### Search over pressure for a specified lattice parameter a of La2MnAlO6 (P4/mmm)

This memo sets out a search for the pressure giving La2MnAlO6 (P4/mmm) a lattice parameter a of 3.7538 Å within 0.0040 Å, using SevenNet-0 calculations in SevenNet 0.13.0. For this study, calculations are possible at 0, 4, 8 and 16 GPa and at no other setting.

Starting at 0 GPa, the value obtained is 3.8364 Å.

Because pressure usually shortens the lattice parameters, a value that is too high points towards 4 GPa. That setting is run next and yields 3.8113 Å.

A straight line through the last two runs reaches the target at about 13.2 GPa. The nearest available setting is 16 GPa, which gives 3.7559 Å.

The result is within tolerance of the target of 3.7538 Å, and the search closes here.